The formation energy of crystals that contain molybdenum and a search for a target value

Our candidates are 13 crystals that contain molybdenum. The goal is a formation energy of -0.386 eV/atom, within 0.050 eV/atom. Each calculation uses PBEsol in Quantum ESPRESSO and covers one crystal. Here is the mean nearest-neighbour distance of each candidate, as found in earlier calculations.

```
candidate          mean nearest-neighbour distance (Å)
TaWMoP3 (R3)                                     2.458
ZrWMo2N4 (P2/m)                                  2.167
NiPtMo (Imm2)                                    2.620
Zr3GaMo3Sn (R3)                                  2.644
Nb3Al2Mo3 (R32)                                  2.582
Zr2HfMoN4 (Cm)                                   2.230
RhIrWMo (Pmmm)                                   2.732
Mn2MoSi (Heusler)                                2.476
MoB2 (R-3m)                                      1.931
W3MoO12 (P4)                                     1.824
W5MoN6 (P3m1)                                    1.985
AgMo (P4/nmm)                                    2.668
Ta5Mo3 (P4/mmm)                                  2.749
```

Earlier results for crystals that contain molybdenum show that those with a larger mean nearest-neighbour distance mostly have a higher formation energy. We use this to guide the choice. First candidate: ZrWMo2N4. Its formation energy is -0.837 eV/atom. That is too low. So next we pick a crystal with a larger mean nearest-neighbour distance: TaWMoP3, at 2.458 Å. It gives -0.749 eV/atom. This is too low, so we go to a crystal with a larger mean nearest-neighbour distance. That is Zr3GaMo3Sn, with 2.644 Å. Its result is -0.172 eV/atom. Draw a straight line through the last two results. It reaches the target near a mean nearest-neighbour distance of 2.575 Å. The closest remaining candidate is Nb3Al2Mo3 (2.582 Å), and it gives -0.227 eV/atom. A straight line through the last two results puts the target at a mean nearest-neighbour distance of about 2.403 Å. Of the crystals left, Mn2MoSi comes nearest, at 2.476 Å. It gives -0.357 eV/atom. This is the crystal we were looking for.